### The effective electron mass of crystals of two elements and the search for a set value

Which of 10 crystals of two elements has an effective electron mass of 0.159 mₑ, within 0.020 mₑ? We calculate the effective electron mass with r2SCAN in GPAW 26.7.0, one candidate at a time. These calculations start from structures relaxed with rev-vdW-DF2. The table lists the minimum direct gap for each candidate. These values come from earlier calculations.

```
candidate  structure  minimum direct gap (eV)
GeC         P6_3/mmc                    0.713
SeBr            Aea2                    1.550
BN          P6_3/mmc                    4.127
GeS             Pnma                    1.361
WS2         P6_3/mmc                    1.929
SnSe            Cmcm                    0.546
SiC         P6_3/mmc                    1.189
WSe2        P6_3/mmc                    1.642
PbSe            Cmcm                    1.099
BN               R3m                    5.338
```

For crystals of two elements, a larger minimum direct gap mostly means a larger effective electron mass. We use this to choose the next candidate.

1. The first candidate is SiC. Its effective electron mass comes out at 0.196 mₑ.
2. Above the target. Next candidate: PbSe, with a smaller minimum direct gap of 1.099 eV. Result: 0.147 mₑ.

This crystal meets the target of 0.159 mₑ. The search ends after two runs.